# Finding the pressure that gives MgH2O2 (P-3m1) a target minimum direct gap

Here we search for the pressure that brings the minimum direct gap of MgH2O2 (P-3m1) to 5.651 eV within 0.030 eV, using r2SCAN+D3(BJ) in GPAW 26.7.0. Only 0, 1.5, 3 and 6 GPa can be chosen as settings for a run.

We start at 1.5 GPa and obtain 5.523 eV. Since the result is too low and one run gives no direction, we add a run at 6 GPa. It gives 5.893 eV.

A straight line through the last two runs reaches the target at about 3.1 GPa. The nearest setting available is 3 GPa, and it gives 5.659 eV. Since this lies within the tolerance, we stop here.